Searching point defects in crystals that contain aluminium for a wanted substitution energy

Here we search 9 point defects in crystals that contain aluminium for one whose substitution energy comes to 5.022 eV within 0.200 eV. Calculations with PBE in VASP 6.6.1 are run for one candidate at a time. Before starting, it helps to look at the change in volume per atom of the candidates, which earlier calculations have already provided.

\begin{tabular}{lrrr}
\hline
candidate & crystal structure & defect & change in volume (\%) \\
\hline
Al4SbAsP2 & P-42m & Ge-doped, cell of 32 atoms & 0.96 \\
AlP & Imm2 & Te-doped, +0.8\% biaxial strain in the (110) plane, cell of 32 atoms & 0.90 \\
MgAl2O4 & spinel & Sb-doped, cell of 28 atoms & 5.78 \\
AlGa3AsN3 & P3m1 & C-doped, cell of 32 atoms & -0.40 \\
Al2Ga3P5 & R3m & S-doped, cell of 30 atoms & 0.41 \\
Al2GaN3 & P6\_3mc & Sn-doped, cell of 48 atoms & 2.04 \\
AlGa3P4 & Amm2 & Ge-doped, cell of 32 atoms & 0.92 \\
AlFeBi2O6 & R3 & Cd-doped, cell of 30 atoms & -4.69 \\
RbLaAl2As2 & Pm & Sn-doped, cell of 24 atoms & 1.12 \\
\hline
\end{tabular}

Our choice was guided by earlier results for point defects in crystals that contain aluminium, which show that those with a larger change in volume per atom mostly also have a higher substitution energy.

The first candidate is Ge-doped Al4SbAsP2, and its substitution energy comes out as 1.806 eV. This is too low, so we next take a crystal with a larger change in volume per atom: Sb-doped MgAl2O4, whose change in volume per atom is 5.78 %. It gives 8.147 eV. We need to bring the value down, so the next crystal should have a smaller change in volume per atom. We pick Sn-doped Al2GaN3 (2.04 %) and get 3.486 eV. In all, three runs were made. Read together with the rule behind the search, their results put the change in volume per atom of the wanted crystal between 2.04 % and 5.78 %. No remaining candidate has a change in volume per atom in that range, so the search ends without a result. The closest was Sn-doped Al2GaN3, at 3.486 eV.